Selecting among crystals of space group I-4 by their volume per atom

Using PBEsol in VASP, we went through 11 crystals of space group I-4 one candidate at a time, looking for one with a volume per atom of 29.919 Å³, within 0.800 Å³. Below, the candidates are listed together with their known mean atomic mass.

\begin{tabular}{lr}
\hline
candidate & mean atomic mass (u) \\
\hline
GaCu2BTe4 & 90 \\
BPS4 & 28 \\
LiZnPS4 & 33 \\
ZrSnS4 & 56 \\
MgAg2SiS4 & 50 \\
BPSe4 & 60 \\
BPO4 & 18 \\
CdGePbSe4 & 101 \\
SnSiO4 & 35 \\
MgGaInTe4 & 103 \\
Zn2GaPN4 & 36 \\
\hline
\end{tabular}

Earlier results for crystals of space group I-4 show that those with a higher mean atomic mass mostly have a larger volume per atom, and we use this to guide the choice among them.

We begin with MgAg2SiS4, whose volume per atom comes out at 21.043 Å³. To bring the result up, we pick a crystal with a higher mean atomic mass, namely GaCu2BTe4 (90 u), and obtain 23.913 Å³. The result falls short of the target, which points to a higher mean atomic mass. We therefore take MgGaInTe4 (103 u) and obtain 32.670 Å³. From a linear estimate based on the last two results, the target corresponds to a mean atomic mass near 99 u. The closest remaining candidate is CdGePbSe4 (101 u), which yields 30.300 Å³. This is close enough to 29.919 Å³ to satisfy the tolerance, and we take this crystal as the result.